Which of 14 crystals that contain oxygen has an elastic constant C33 of 294.43 GPa, to within 10.00 GPa? We calculate the elastic constant C33 for one candidate at a time, using PBEsol in VASP 6.6.1. For each candidate, the volume per atom has been calculated before, and we gather these values in the table below.

```
candidate	structure	volume per atom (Å³)
W3MoO12	P4/mmm	13.759
ScTaO4	I-4m2	13.117
Mg5ZnO6	P4/mmm	9.406
CdCoO2	P4/mmm	11.340
AgTcO4	I4_1/a	13.050
Mg6WTeO12	R-3	10.983
HfGeO3	R3m	13.810
ZrHfTiGeO8	I-4	10.416
Ta2ZnO6	P4_2/mnm	11.475
AlInCO	P6_3mc	12.299
Y2Sc2O	P4/mmm	20.821
Mg2ZnCdO4	P-4m2	12.850
CsNO3	R3m	20.453
LaSc2BiO6	R3	13.367
```

Earlier results for crystals that contain oxygen show that volume per atom and elastic constant C33 mostly move in opposite directions, so that a larger volume per atom tends to go with a smaller value of elastic constant C33. We use this to guide the choice among the candidates. The search opens with ScTaO4, whose elastic constant C33 is 188.91 GPa. This is too low, so we turn to a crystal with a smaller volume per atom: Mg6WTeO12, whose volume per atom is 10.983 Å³. It gives 209.85 GPa. The value lies below the target, so the next candidate should have a smaller volume per atom. We take Mg5ZnO6, with 9.406 Å³, and obtain 292.68 GPa. This crystal is therefore the one we were looking for.